## Selecting from crystals of space group Cm that contain antimony by their band gap

Among 10 crystals of space group Cm that contain antimony, which one reaches a band gap of 0.36 eV within 0.04 eV? The band gap is calculated for a single candidate at a time, using r2SCAN in VASP.

Before starting, we gather the formation energies of the candidates from earlier calculations, as shown in the table below.

```
candidate	formation energy (eV/atom)
Ga6Sb5As	-0.241
Ga6Sb5P	-0.232
Ga3SbN4	-0.138
Al5InSb5As	-0.293
Al3GaIn2Sb5As	-0.273
In4BiSbP2	-0.184
Ga6Sb5N	-0.072
Ga4BiSbAsP	-0.220
Ge3Sb2Te3SeS2	-0.087
Al5InSbAs3P2	-0.520
```

Within crystals of space group Cm that contain antimony, earlier results show the formation energies and band gaps mostly moving in opposite directions, with a higher formation energy usually meaning a smaller band gap. This is what guides our choice.

We start with Al5InSbAs3P2, which gives 1.14 eV.

That is too high, so next comes a crystal with a higher formation energy: Al5InSb5As, whose formation energy is -0.293 eV/atom. It gives 0.96 eV.

To bring the result down, we choose Ga3SbN4, whose formation energy is higher at -0.138 eV/atom. The calculation gives 0.58 eV.

The value is too high. Ga6Sb5N has a higher formation energy, namely -0.072 eV/atom, so it comes next, giving 0.00 eV.

From the last two results, a straight line reaches the target at a formation energy of about -0.113 eV/atom. We take Ge3Sb2Te3SeS2 (-0.087 eV/atom), the nearest remaining candidate, and get 0.52 eV.

No untried candidate has a formation energy between -0.087 eV/atom and -0.072 eV/atom, which is where the results so far and the search rule place the wanted crystal. The search therefore closes here, after five runs, with Ge3Sb2Te3SeS2's 0.52 eV as the closest result.